### The Debye temperature across crystals that contain zinc and the search for a target value

Among 10 crystals that contain zinc, which one reaches a Debye temperature of 460 K, within 9 K? We calculate the Debye temperature with MACE-MPA-0 in MACE, candidate by candidate. Earlier calculations give the mean nearest-neighbour distance of each candidate. The table lists these values.

```
candidate     structure  mean nearest-neighbour distance (Å)
Mg2ZnHgO4        P4/mmm                               2.2561
Zn2BeHgTe4           Pm                               2.6024
MgZnGa2In2O8         Pm                               2.0105
NaZnP            P4/nmm                               2.6685
Li4ZnGeO4          C2/m                               1.9094
Ca2ZnO3           P-3m1                               2.3122
Zn4AlGaO7      P6_3/mmc                               1.9655
CaZnCd2O4         P-42m                               2.1071
Mg2ZnGeO4          P2/m                               2.1473
Mg3Zn5Se8            Pm                               2.5124
```

The trend holds within crystals that contain zinc. Earlier results link a larger mean nearest-neighbour distance to a lower Debye temperature in most cases. So the mean nearest-neighbour distance guides the choice. First candidate: CaZnCd2O4, with a Debye temperature of 268 K. Below the target, so we move to a smaller mean nearest-neighbour distance. Li4ZnGeO4 (1.9094 Å) yields 490 K. Linear estimate from the last two results: mean nearest-neighbour distance about 1.9361 Å. Closest remaining candidate Zn4AlGaO7 (1.9655 Å) gives 456 K. That crystal meets the target of 460 K. The search ends after three runs.